### The formation energy of crystals of the WC type: locating a crystal with a wanted value

Here it is shown how one of 9 crystals of the WC type can be found with a formation energy within 0.060 eV/atom of -0.245 eV/atom. Each calculation is made with rSCAN in VASP and covers a single candidate. Before the search is started, the known values of volume per atom for the candidates are listed, taken from earlier calculations.

| candidate | volume per atom (Å³) |
|---|---|
| InN | 13.07 |
| TaN | 10.78 |
| NiCu | 10.86 |
| WGe | 15.86 |
| WSi | 14.86 |
| WN | 10.22 |
| VN | 8.51 |
| IrMo | 14.80 |
| MoN | 10.07 |

In earlier results for crystals of the WC type, crystals with a larger volume per atom mostly showed a higher formation energy. Candidates are therefore picked with this trend in mind.

A value of 0.237 eV/atom is obtained for WGe, the first candidate.

The result lies above the target. For this reason IrMo is taken next, as its volume per atom is smaller (14.80 Å³). A value of -0.210 eV/atom is obtained.

This result lies within the tolerance, and the search among the crystals is stopped here after two runs.